Among 12 films that contain silicon, one is sought whose work function lies within 0.060 eV of 4.362 eV. Candidates are calculated one after the other, using r2SCAN in the unnamed code. The mean nearest-neighbour distances of the candidates come from earlier calculations. They are as follows.

```
candidate	crystal structure	film	mean nearest-neighbour distance (Å)
ZrTi2Si3(100)	–	11 Å, Zr at the surface	2.6709
LaRhSi3(100)	I4mm	6.4 Å	2.5303
Ta2Nb3Si5C10(11-20)	–	8 Å, Ta at the surface	1.8988
W3MoSi8(010)	Cmmm	7.9 Å	2.5223
W2MoSi6(001)	C2/m	8.9 Å	2.5124
Sc2AlSi2(100)	P4/mbm	16.4 Å	2.5491
Th3Si2(101)	P4/mbm	7.3 Å	2.8000
MoSiC2(11-20)	P3m1	9.4 Å	1.8921
Ti2TaVSi4(010)	–	10 Å, V at the surface	2.4600
CoNi2PtSi2Ge2(001)	–	9 Å, Pt at the surface	2.3546
MoSi2(110)	I4/mmm	6.8 Å	2.5471
ZrSi(100)	Pnma	3.5 Å	2.5536
```

Earlier results for films that contain silicon show that a larger mean nearest-neighbour distance mostly goes with a smaller work function. This guides the choice of candidates. The first candidate is Sc2AlSi2(100). Its work function comes out at 3.552 eV. The value falls short. Moving to a smaller mean nearest-neighbour distance, the next candidate is CoNi2PtSi2Ge2(001) (2.3546 Å). It gives 4.738 eV. A linear estimate from the last two results gives a mean nearest-neighbour distance of about 2.4163 Å. The closest remaining candidate is Ti2TaVSi4(010), at 2.4600 Å. The result is 4.208 eV. This search ends with no crystal found. It used three runs. The wanted mean nearest-neighbour distance is expected between 2.3546 Å and 2.4600 Å, based on the results and the search rule. The candidates not yet computed all fall outside that range. The best result is 4.208 eV, obtained for Ti2TaVSi4(010).